### Setting the volume per atom of Sn4PbTe5 (I4/mmm) through the strain along [100] under uniaxial stress

The task was to find, by calculation with PBEsol in VASP, the strain along [100] under uniaxial stress at which Sn4PbTe5 (I4/mmm) has a volume per atom of 31.775 Å³ within 0.020 Å³. Keep in mind that we can run it at 0, +1, +2 and +3 %, and at no other setting.

I started at +1 %, which gave 31.727 Å³.
Up to now the value is too low. It is known that stretching a crystal usually gives it more volume. Following that, the search moves on to +3 %, where the result is 31.966 Å³.
The target is between what +1 % and +3 % gave, so I chose +2 % in between. That gave 31.847 Å³.
The two neighbouring settings +1 % and +2 % give results on either side of 31.775 Å³, and neither is within the tolerance. The better of them is +1 %, with 31.727 Å³. A straight line between the two results meets the target at about +1.4 %, which falls between the available settings.